We searched among 14 crystals of space group P-4m2 for one with a mean nearest-neighbour distance of 1.9292 Å, within 0.0300 Å, calculating the mean nearest-neighbour distance with r2SCAN in the unnamed code for one candidate at a time.

The known values of the mean atomic mass for the candidates are collected in the following table.

| candidate | mean atomic mass (u) |
|---|---|
| TaW7 | 183.5 |
| VAl2Mo5 | 73.1 |
| Zn2SeS | 60.4 |
| GaInP2 | 61.6 |
| Al2O3 | 20.4 |
| Ba2CdSe2F2 | 83.3 |
| Ba3Ca3GaBiO2 | 84.3 |
| Si2GeSn | 61.9 |
| Zn3CdS4 | 54.6 |
| ZnPbTe2 | 131.9 |
| SiGe3 | 61.5 |
| Ca2MgGe2Pb | 76.2 |
| Y2Pt2GeSn | 126.6 |
| Zn2SeO | 56.4 |

The choice of candidates was guided by earlier results for crystals of space group P-4m2, in which a higher mean atomic mass mostly goes together with a larger mean nearest-neighbour distance. The first candidate, Zn2SeS, gives a mean nearest-neighbour distance of 2.3734 Å. This is above the target, so we turned to a crystal with a lower mean atomic mass, namely Al2O3 (20.4 u), which gives 1.9344 Å. This candidate is accordingly the crystal in question, which brought the search to an end.